We look for a crystal among 9 crystals that contain lithium with a density of states near the Fermi level of 0.298 states/eV per atom. A result within 0.005 states/eV per atom counts. Each candidate is calculated on its own with optB88-vdW in SIESTA. For each candidate, the mean atomic mass is known in advance. The values are listed here.

```
candidate   structure  mean atomic mass (u)
Li2GaRh         F-43m                 46.63
Li2GaIr         F-43m                 68.96
LiMgBi         P4/nmm                 80.08
LiYZn4Ge4        P4mm                 64.79
LiScZn4Ge4       P4mm                 60.39
Li2AuSn         F-43m                 82.39
LiLaZn4Ge4       P4mm                 69.79
LiTiS2           R-3m                 29.73
CaLi2ZrAs4       P4mm                 55.61
```

Among crystals that contain lithium, a higher mean atomic mass mostly goes with a lower density of states near the Fermi level. This is known from earlier results. It guided my choice.

First we calculate LiScZn4Ge4. It gives 0.339 states/eV per atom. This is too high. So we pick a crystal with a higher mean atomic mass: Li2GaIr, with 68.96 u. It gives 0.296 states/eV per atom. It meets the target within the tolerance. The search needed two runs to find this crystal.